**How to screen crystals of four elements for a target effective electron mass**

Using PBEsol in Quantum ESPRESSO 7.5, we will calculate the effective electron mass of 13 crystals of four elements one by one until we find one at 1.91 mₑ, allowing a deviation of 0.07 mₑ. The structures used here were relaxed beforehand with a different method, PBE.

Since the band gap of each candidate was calculated earlier, we can list it right away:

| candidate | band gap (eV) |
|---|---|
| ZrHfTiO6 (P3m1) | 1.84 |
| Al2GaInN4 (P3m1) | 1.11 |
| K4Ag2SbAs (Amm2) | 1.07 |
| MgZn5Cd2Te8 (P3m1) | 0.79 |
| Zn2GeSnO6 (R3) | 1.12 |
| MgZn5Cd2Se8 (P3m1) | 0.75 |
| KScTi2O6 (Amm2) | 2.49 |
| LaTi2AuO6 (P4/mmm) | 0.91 |
| Al3GaIn2N6 (P31m) | 1.35 |
| MgZn5Cd2S8 (P3m1) | 1.47 |
| CaCdAsI (Pmm2) | 1.01 |
| Sr2CaMoO6 (Fm-3m) | 2.01 |
| Zn3Cd3Se5S (P3m1) | 0.52 |

Earlier results for crystals of four elements show that those with a larger band gap mostly have a larger effective electron mass. We can use this to guide the choice.

Starting with Zn2GeSnO6, the calculation yields 0.18 mₑ. Because the result is too low, we choose ZrHfTiO6, whose band gap of 1.84 eV is larger. Its result is 1.88 mₑ. That value is close enough to the target of 1.91 mₑ, and this crystal is the one the search was after. It took two runs.